**The biaxial strain in the (001) plane at which SnO2 (rutile) reaches the target density**

The task is to determine the biaxial strain in the (001) plane that brings the density of SnO2 (rutile) to 6.969 g/cm³ ± 0.010 g/cm³, by calculations with PBEsol in GPAW. Results can be obtained at -1, 0, +1 and +2 %, but not at intermediate settings.

A first calculation at 0 % yields 6.886 g/cm³.

The current result is too low, and stretching a crystal usually lowers its density. This points to -1 % as the next setting. The run there gives 6.973 g/cm³.

The search ends here, after two runs. The result is within the tolerance.

By interpolation between the runs, the value of exactly 6.969 g/cm³ falls at about -0.95 %.